At which strain along [110] under uniaxial stress does the transverse strain of BP (zinc blende) come to 0.19 %, within 0.02 %? This is determined here with BLYP calculations carried out in the unnamed code. The calculations are possible at the settings -2, -1, +1 and +2 % and at no others.

As a starting point, a run at -1 % yields 0.09 %.

A crystal that is stretched in one direction usually shrinks across it, as is known from physics. With the current value too low, this fixes the side on which the next setting lies, and -2 % was therefore run. Its result was 0.19 %.

The value now agrees with the target of 0.19 % within the tolerance, and the search is complete after two runs.